The workflow varies the pressure for AlGaCu6 (Pmm2). It stops when the calculated mean nearest-neighbour distance is within 0.01 Å of 2.56 Å. All runs use PET-OMAD-S in UPET. The available settings are limited to 0, 5, 10 and 15 GPa.

At 10 GPa, the first run gives 2.50 Å.

The value so far is too low. Since pressure usually brings the atoms closer together, the next setting is taken from the side this points to. That setting is 0 GPa. It gives 2.56 Å.

The target of 2.56 Å is reached within the tolerance. The search stops after two runs.